The search seeks, among 14 crystals that contain zirconium, one with a density of 11.339 g/cm³ to within 0.300 g/cm³, calculating each candidate in turn with PET-MAD-S 1.6 in UPET.

The candidates, with their known mean atomic mass:

\begin{tabular}{lrr}
\hline
candidate & structure & mean atomic mass (u) \\
\hline
ZrSi3Ge4 & Cm & 58.25 \\
ZrHf2Ta2N5 & Imm2 & 88.01 \\
ZrHfTi2Si4 & Pmmm & 59.72 \\
Na2Zr3Cl8 & R3m & 46.40 \\
Zr2SeS & Imm2 & 73.37 \\
Zr5Sn4 & P6\_3/mcm & 103.44 \\
Zr3PtS8 & R-3m & 60.44 \\
ScZr2HfCu4Si8 & I4mm & 55.30 \\
MgZrTlIr & F-43m & 128.03 \\
ZrTaNb2N4 & P-6m2 & 64.25 \\
Ba2ZrSi2O8 & P4bm & 42.31 \\
ZrHf7Si8 & Pmmm & 97.83 \\
Zr2Ti4NbN7 & R-3m & 40.35 \\
ZrSi5Ge6 & P3m1 & 55.62 \\
\hline
\end{tabular}

The choice is guided by earlier results for crystals that contain zirconium, in which the density is mostly higher where the mean atomic mass is higher.

The first calculation, of ZrTaNb2N4, yields 9.719 g/cm³.

Since the value is too low, Zr2SeS follows, with its higher mean atomic mass of 73.37 u. The result is 6.346 g/cm³.

Zr2SeS moves the result away from the target, so more than mean atomic mass matters. To raise the result, MgZrTlIr, with a higher mean atomic mass of 128.03 u, is calculated next: 11.456 g/cm³.

This meets the target of 11.339 g/cm³ within the tolerance, so the crystal is the one looked for.